### A search among crystals that contain sulfur for a prescribed mean nearest-neighbour distance

Which of 11 crystals that contain sulfur has a mean nearest-neighbour distance of 2.38 Å, within 0.01 Å? To answer this, the mean nearest-neighbour distance is calculated candidate by candidate at the PBE+D3(BJ) level using the unnamed plane-wave code. The candidates and their known values of the mean atomic mass are given in the following table.

| candidate | structure | mean atomic mass (u) |
|---|---|---|
| NbInSe2S2 | Pm | 71.6 |
| In2SeS | P-3m1 | 85.2 |
| NbAsS4 | I-4 | 49.3 |
| VWMo2S8 | Cm | 56.9 |
| Hf4TeSeS6 | Pm | 92.7 |
| Ta2WMoS8 | Cm | 74.8 |
| MoS2 | CdI2 type | 53.4 |
| WSeS | C2/m | 98.3 |
| Ta2SeS3 | P3m1 | 89.5 |
| W3Se2S4 | Cm | 93.1 |
| Ti3Si4SnS16 | I-4m2 | 37.0 |

Previous results for crystals that contain sulfur reveal a positive correlation: those with a higher mean atomic mass mostly exhibit a larger mean nearest-neighbour distance. This informs the order of evaluation.

1. Ti3Si4SnS16 is calculated first and gives 2.22 Å.
2. As this falls short of the target, a crystal with a higher mean atomic mass is chosen next: NbInSe2S2, with 71.6 u, which gives 2.52 Å.
3. A linear estimate based on the two latest results gives a mean atomic mass of about 55.5 u. The closest remaining crystal, VWMo2S8 (56.9 u), yields 2.38 Å.

As this matches the target within the tolerance, the crystal sought has been found and the search terminates.